The target is a heat capacity at 300 K of 23.7 J/(K·mol of atoms), with a tolerance of 0.2 J/(K·mol of atoms). The candidates are 12 crystals that contain calcium. The heat capacity at 300 K comes from PET-OMAD-S calculations in UPET, one crystal at a time.

For each candidate, the volume per atom is known from earlier calculations. The values follow.

<table>
<tr><th>candidate</th><th>structure</th><th>volume per atom (Å³)</th></tr>
<tr><td>Ca2AgPd2</td><td>Immm</td><td>21.17</td></tr>
<tr><td>CaS</td><td>rock salt</td><td>22.34</td></tr>
<tr><td>CaMgS2</td><td>P4/mmm</td><td>20.08</td></tr>
<tr><td>CaCdC2O6</td><td>R-3</td><td>11.78</td></tr>
<tr><td>CaAuBi</td><td>half-Heusler</td><td>26.68</td></tr>
<tr><td>CaWO4</td><td>I4_1/amd</td><td>14.93</td></tr>
<tr><td>Ca3MgS4</td><td>Pm-3m</td><td>21.23</td></tr>
<tr><td>Ca3TlN</td><td>Pm-3m</td><td>23.18</td></tr>
<tr><td>CaCd3O4</td><td>Pm-3m</td><td>13.08</td></tr>
<tr><td>CaCu2Si2</td><td>Fmmm</td><td>15.71</td></tr>
<tr><td>Ca4Te3Se</td><td>Pm-3m</td><td>29.73</td></tr>
<tr><td>CaNi2P2</td><td>I4/mmm</td><td>13.83</td></tr>
</table>

Earlier results for crystals that contain calcium show that a larger volume per atom mostly goes with a higher heat capacity at 300 K. This guides the choice of candidates.

First candidate: CaS, with a heat capacity at 300 K of 23.4 J/(K·mol of atoms).

Below the target. The search turns to Ca3TlN, whose volume per atom is 23.18 Å³, a larger value. Its result is 23.6 J/(K·mol of atoms).

The crystal meets the target. No further candidates are needed.